### Which of the films that contain carbon has the wanted density of states near the Fermi level

The target is a density of states near the Fermi level of 0.51 states/eV per atom, within 0.01 states/eV per atom, and the candidates are 8 films that contain carbon. Calculations with PBE in SIESTA are run for one of them at a time.

The following table lists the mean nearest-neighbour distance for each candidate, taken from earlier calculations.

| candidate | crystal structure | film | mean nearest-neighbour distance (Å) |
|---|---|---|---|
| Si2C(110) | Imma | 7.6 Å | 1.811 |
| LiTa6Ga2C3(10-10) | – | 8 Å, Li at the surface | 2.285 |
| Sr2AuC(001) | Cmcm | 7.5 Å | 2.749 |
| Hf2TiCN2(10-10) | P-3m1 | 11.0 Å | 2.122 |
| Ta2GaC(10-10) | – | 8 Å, Ga at the surface | 2.294 |
| NbC(001) | rock salt | 6.7 Å | 2.174 |
| Ta6Ga2InC3(10-10) | – | 8 Å, In at the surface | 2.326 |
| TiTaNbC3(010) | Imm2 | 4.4 Å | 2.146 |

We are guided by earlier results for films that contain carbon, in which those with a larger mean nearest-neighbour distance mostly show a higher density of states near the Fermi level. The first candidate is Sr2AuC(001), and its density of states near the Fermi level comes out as 1.33 states/eV per atom. We are above the target, so we move to a smaller mean nearest-neighbour distance and take Hf2TiCN2(10-10) (2.122 Å). The result is 0.36 states/eV per atom. A straight line through the last two results puts the target at a mean nearest-neighbour distance of about 2.219 Å. Of the remaining candidates, NbC(001) comes nearest (2.174 Å), and it gives 0.39 states/eV per atom. Too low. The next candidate, LiTa6Ga2C3(10-10), has a larger mean nearest-neighbour distance of 2.285 Å and gives 0.53 states/eV per atom. Here the search comes to an end, and without a result. What the computations and the guiding rule tell us is that the mean nearest-neighbour distance of the wanted crystal lies between 2.174 Å and 2.285 Å. None of the candidates still untried sits in that range. For reference, the closest we got was 0.53 states/eV per atom, for LiTa6Ga2C3(10-10), across four runs in total.